**Finding the biaxial strain in the (11-20) plane at which GaIn3AsN3 (P3m1) attains a chosen volume per atom**

The aim here is to find at which biaxial strain in the (11-20) plane the volume per atom of GaIn3AsN3 (P3m1) comes to 17.551 Å³, within 0.030 Å³. I answer this with PBE calculations in VASP. Calculations can be carried out only at the following settings: -1, 0, +1 and +2 %.

The initial calculation at 0 % resulted in 17.740 Å³. Given that stretching a crystal usually gives it more volume, and that the value so far was too high, the appropriate next setting was −1 %. At this setting I found 17.558 Å³. The value at −1 %, 17.558 Å³, satisfies the target. This required two runs altogether.